**Finding the pressure that gives TiH2 (I4/mmm) a chosen lattice parameter c**

Here we look for the pressure at which the lattice parameter c of TiH2 (I4/mmm) equals 4.09 Å, within 0.01 Å, based on PBEsol calculations in VASP. Runs are available only at the following settings: 0, 3, 6, 9 and 12 GPa.

The first run, at 0 GPa, gives 4.14 Å. So far the result is too high. It is known that pressure usually shortens the lattice parameters, which points the search toward 6 GPa. That run gives 4.05 Å. A straight line through the last two runs reaches the target at about 3.3 GPa. The nearest available setting is 3 GPa, which gives 4.09 Å. That is within the tolerance, so the search ends here.

Here is the full list of runs, kept in the order in which they were made.

```json
[
  {"pressure (GPa)": 0, "c (Å)": 4.14},
  {"pressure (GPa)": 6, "c (Å)": 4.05},
  {"pressure (GPa)": 3, "c (Å)": 4.09}
]
```